### Progress report: searching crystals of space group P4_2/mnm that contain oxygen for a chosen density

Using PBEsol in Quantum ESPRESSO, we calculate the density of 13 crystals of space group P4_2/mnm that contain oxygen one at a time until we find one at 5.27 g/cm³, within 0.20 g/cm³.

To guide the choice, the table gives the mean atomic mass of every candidate, which we already have.

| candidate | mean atomic mass (u) |
|---|---|
| CaTa2O6 | 55.3 |
| HfO2 | 70.2 |
| ZrO2 | 41.1 |
| KO | 27.5 |
| Ta2PdO6 | 62.7 |
| Ta2MnO6 | 57.0 |
| ZnSb2O6 | 45.0 |
| SnO2 | 50.2 |
| Nb2MnO6 | 37.4 |
| MgNb2O6 | 34.0 |
| GeO2 | 34.9 |
| ZnO | 40.7 |
| TiO2 | 26.6 |

Within crystals of space group P4_2/mnm that contain oxygen, earlier results link a higher mean atomic mass to a higher density in most cases. This relation shapes the choice of candidates.

A first run for CaTa2O6 yields 7.35 g/cm³.

That is too high, so the next candidate should have a lower mean atomic mass. We chose ZnO, whose mean atomic mass is 40.7 u, and it gives 5.48 g/cm³.

From a linear estimate through the last two points, the target corresponds to a mean atomic mass near 39.1 u. The closest candidate left is Nb2MnO6, at 37.4 u, which yields 5.41 g/cm³.

This is within the tolerance, so this crystal is the one sought.